This search varies the biaxial strain in the (010) plane for WPb3BrClO5 (Cmcm). The target band gap is 2.623 eV, within 0.010 eV. Each run is a calculation with r2SCAN in the unnamed plane-wave code. Calculations can be done at -3, -2, -1 and 0 % and at no other setting.

Start at 0 %. The run gives 2.771 eV. The value from the first run is too high. That run used an extreme setting, so only one direction is left. We take -1 % next. The result is 2.704 eV. From the last two runs, a straight line puts the target at about -2.2 %. At -2 %, the closest setting, the run gives 2.625 eV. The result is close enough to the target. No further run is needed.